We seek, among 9 crystals of space group Pm-3 that contain molybdenum, a crystal whose transverse speed of sound is 2.617 km/s, to within 0.040 km/s. Candidates are calculated one after another with PET-MAD-S 1.6 in UPET 0.3.1. The table below lists the mean atomic masses of the candidates, which are already known.

| candidate | mean atomic mass (u) |
|---|---|
| Al7Mo | 35.6 |
| AlMo6Sn | 90.2 |
| AlPtMo6 | 99.7 |
| RhIrMo6 | 108.9 |
| AlMo6Ge | 84.4 |
| AlIrMo6 | 99.4 |
| IrMo7 | 108.0 |
| PtIrMo6 | 120.4 |
| AlGaMo6 | 84.1 |

Among crystals of space group Pm-3 that contain molybdenum, a higher mean atomic mass has in earlier results mostly gone together with a lower transverse speed of sound. The search draws on this tendency. The search starts with AlIrMo6. The result is 3.280 km/s. Too high a result points to a crystal with a higher mean atomic mass. The choice is PtIrMo6, with 120.4 u. It yields 2.400 km/s. A linear estimate gives a mean atomic mass of about 115.2 u for the target. Of the candidates left, RhIrMo6 lies closest, at 108.9 u. It gives 2.596 km/s. With this result the target is met within the tolerance. This crystal is the answer, and the search took three runs.